The task is to find the share of Cu replaced by Pd that brings the distance to the site's neighbours of Nb2Al3Cu (P6_3/mmc) to 2.5008 Å within 0.0006 Å. I use HISS in the unnamed code for each run. For the calculations, I am limited to 0, 8.33, 16.67 and 25 %.

At 25 % I obtain 2.5062 Å.

Starting from the extreme setting gave a value that is too high, so I move inward to 16.67 %. The result is 2.5009 Å.

This satisfies the tolerance, so no further run is needed.